Which of 8 sheets that contain oxygen has an electron affinity of 1.0 eV, within 0.2 eV? The candidates are calculated one by one with HSE06@PBE in GPAW 26.7.0. The calculations were performed on structures relaxed beforehand with PBE+D3(BJ). The following table lists the band gap of the candidates, taken from earlier calculations.

\begin{tabular}{lrr}
\hline
candidate & form & band gap (eV) \\
\hline
LiIO4 & single layer & 4.67 \\
ZnWO4 & 2 layers & 5.25 \\
CaH2O2 & 3 layers & 5.34 \\
WMoO4 & 2 layers & 1.76 \\
LaYI2O2 & single layer & 4.78 \\
MgH2O2 & 5 layers & 5.02 \\
LaIO & single layer & 5.34 \\
LaBiS2O & 2 layers & 1.02 \\
\hline
\end{tabular}

The choice is guided by earlier results for sheets that contain oxygen, in which those with a larger band gap mostly have a smaller electron affinity.

1. A first calculation for LiIO4 yields 5.1 eV.
2. As the value exceeds the target, the next candidate is chosen with a larger band gap. This is CaH2O2 (5.34 eV), which yields 0.9 eV.

The result matches the target of 1.0 eV, so this is the crystal that was looked for.